Goal: among 12 films with (11-20) faces, one with an electron affinity of 4.256 eV, within 0.100 eV. Candidates run one by one with PBEsol in VASP. The table gives the band gap of each candidate, taken from earlier calculations.

```
candidate	crystal structure	film	band gap (eV)
CdS(11-20)	wurtzite	8.3 Å	1.871
ScBN2(11-20)	P3m1	9.1 Å	1.093
LiScTe2(11-20)	R3m	9.2 Å	0.804
MgZnSeS(11-20)	P3m1	10.0 Å	2.462
Cs2HF(11-20)	R-3m	8.6 Å	2.395
ZnIn4P4S(11-20)	R3m	6.2 Å	0.619
LaYO3(11-20)	P3m1	5.7 Å	2.565
Zn3BeSeS3(11-20)	R3m	9.4 Å	2.397
Si3C(11-20)	P3m1	6.8 Å	0.000
AlGaPN(11-20)	R3m	8.6 Å	0.257
GaInSb2(11-20)	R3m	8.9 Å	0.616
GeSnTe2(11-20)	R3m	10.7 Å	0.392
```

Earlier results for films with (11-20) faces show that those with a larger band gap mostly have a smaller electron affinity. This guides the choice.

Run 1 is GaInSb2(11-20), with electron affinity at 3.982 eV. The result is too low, so GeSnTe2(11-20) follows, its band gap smaller at 0.392 eV. Result 4.208 eV. It is within tolerance, so this is the crystal sought.